Searching crystals of space group P4/mmm for the desired maximum zone-centre phonon frequency without LO shift

Which of 12 crystals of space group P4/mmm has a maximum zone-centre phonon frequency without LO shift of 531.14 cm⁻¹, within 20.00 cm⁻¹? The candidates were calculated one at a time with SevenNet-l3i5 in SevenNet to answer this. For each candidate, the volume per atom is already known from previous calculations and is shown below.

| candidate | volume per atom (Å³) |
|---|---|
| La2CrFeO6 | 12.2 |
| KGdRu2O6 | 12.4 |
| Sr2SbF | 29.8 |
| ZnRu2Ge | 14.1 |
| TaPbNO2 | 13.6 |
| Fe7Pd6Pt | 14.1 |
| BaZrAl2O6 | 10.8 |
| LiNb2BiO6 | 13.2 |
| LiInSe | 26.3 |
| NiCu | 11.2 |
| KLaHf2Se6 | 28.2 |
| Ce3ZrO8 | 13.0 |

The choice of candidates was guided by a trend seen earlier for crystals of space group P4/mmm: where the volume per atom is larger, the maximum zone-centre phonon frequency without LO shift is mostly lower.

Starting with Sr2SbF, the calculation yields 147.67 cm⁻¹.

The value is too low, which points to a crystal with a smaller volume per atom, and Fe7Pd6Pt, whose volume per atom is 14.1 Å³, yields 325.94 cm⁻¹.

To raise the value, the search moves to a smaller volume per atom and takes BaZrAl2O6 (10.8 Å³), which gives 901.87 cm⁻¹.

From a straight line through the last two results, the target should lie at a volume per atom of about 12.9 Å³. Among the remaining crystals, Ce3ZrO8, at 13.0 Å³, is closest and gives 592.41 cm⁻¹.

A straight line through the last two results puts the target at a volume per atom of about 13.4 Å³. Of the candidates left, TaPbNO2 comes nearest, at 13.6 Å³, and it gives 540.93 cm⁻¹.

The search closes with TaPbNO2, whose value of 540.93 cm⁻¹ meets the target of 531.14 cm⁻¹, after five runs.